This section looks for an entropy at 298 K of 23.7 J/(K·mol of atoms) among 11 crystals that contain yttrium, with a tolerance of 1.0 J/(K·mol of atoms). Calculations use PET-OMAD-S in UPET and are done one by one.

The volume per atom of each candidate is known from earlier calculations:

```
candidate,structure,volume per atom (Å³)
KYTe2,R-3m,34.17
YAg,CsCl type,22.96
LaYNb2O8,C2,12.97
Y2SeS,P4/mmm,21.67
YRu2P2,I4/mmm,15.23
Y4Sb3P,Pm-3m,27.01
YScB4,Pmmm,10.87
YCo2Si2,I4/mmm,14.19
Cs2NaYF6,Fm-3m,18.29
YSc3Ag4,Im-3m,20.26
YZrB4,Pmmm,10.88
```

Earlier results for crystals that contain yttrium show that those with a larger volume per atom mostly have a higher entropy at 298 K. This guides the choice. A first calculation on YAg gives 45.8 J/(K·mol of atoms). Too high. Next is YScB4, whose volume per atom is smaller at 10.87 Å³. The result is 13.4 J/(K·mol of atoms). Drawing a straight line through the last two results gives a volume per atom near 14.71 Å³. Next is YRu2P2, with 15.23 Å³. It gives 26.6 J/(K·mol of atoms). The linear estimate for the volume per atom is about 14.27 Å³. YCo2Si2 comes closest among the remaining candidates, at 14.19 Å³. Result: 23.3 J/(K·mol of atoms). This is the crystal sought. The search ends after four runs.